The aim is to find the biaxial strain in the (0001) plane at which the density of In3Au2Pd (R3m) reaches 10.54 g/cm³, within 0.01 g/cm³, using PET-MAD-S 1.6 calculations in UPET 0.3.1. For now, the runs are limited to the settings 0, +0.5, +1 and +1.5 %.

A first run at +1.5 % comes out at 10.45 g/cm³. So far the result is too low. It is known that stretching a crystal usually lowers its density. Following this, the search moves to +0.5 % and obtains 10.51 g/cm³. From the last two runs, a straight line puts the target at about 0.00 %. Closest to that is 0 %, with a result of 10.54 g/cm³. That is close enough to 10.54 g/cm³, and the search stops after three runs.

All of the runs mentioned above appear in the following table, in the order they were carried out.

```
strain (%)  density (g/cm³)
1.5                   10.45
0.5                   10.51
0                     10.54
```